**Adjustment of biaxial strain in the (0001) plane to a target strain normal to the plane in GeBi2Sb2Te7 (P3m1)**

For GeBi2Sb2Te7 (P3m1), the biaxial strain in the (0001) plane is sought at which the strain normal to the plane equals -1.46 % within a tolerance of 0.30 %. The calculations use rev-vdW-DF2 in CP2K. At settings other than -3, -1.5, +1.5 and +3 %, no runs could be done.

The first run, at -1.5 %, gives 1.67 %. It is known that a crystal that is stretched in a plane usually gets thinner across it. With the current value too high, the search therefore moves to +3 %, where the result is -3.26 %. A straight line fitted through the two latest points meets the target near +1.4 %. The closest setting available, +1.5 %, yields -1.65 %. The result therefore agrees with the target of -1.46 % within the tolerance, and no further run is needed.

Each of the runs discussed above appears in the table below, in order of execution.

```json
[
  {"strain (%)": -1.5, "normal strain (%)": 1.67},
  {"strain (%)": 3, "normal strain (%)": -3.26},
  {"strain (%)": 1.5, "normal strain (%)": -1.65}
]
```